Which of 12 crystals that contain scandium has a maximum zone-centre phonon frequency without LO shift of 265.09 cm⁻¹, within 20.00 cm⁻¹? The maximum zone-centre phonon frequency without LO shift is calculated with vdW-DF-cx in SIESTA, one candidate at a time. The candidates are listed with their known mean atomic masses:

```
candidate,structure,mean atomic mass (u)
Y2ScAlN4,Cmmm,38
ScGaCu2O4,P-3m1,38
Sc2I3Br3,R3,89
Sc2H3Br3,R32,42
LaSc3,Fm-3m,68
Sc2Br3Cl3,R3,54
ScAlN2,R-3m,25
ScInGeS,P3m1,66
Sc2AlN3,I-4m2,26
Sc2Br3F3,R3,48
ScInCS,P3m1,51
ScInSiS,P3m1,55
```

For crystals that contain scandium, a higher mean atomic mass has mostly been found together with a lower maximum zone-centre phonon frequency without LO shift in earlier results. The next candidate was selected on this basis.

The first candidate is Sc2H3Br3. Its maximum zone-centre phonon frequency without LO shift comes out as 1483.71 cm⁻¹. Too high. Next is LaSc3, whose mean atomic mass is higher (68 u). Result: 192.82 cm⁻¹. The target corresponds, by a straight line through the two latest results, to a mean atomic mass of about 67 u. ScInGeS is closest at 66 u. It gives 276.93 cm⁻¹. The crystal sought is therefore this one. No further candidates were examined.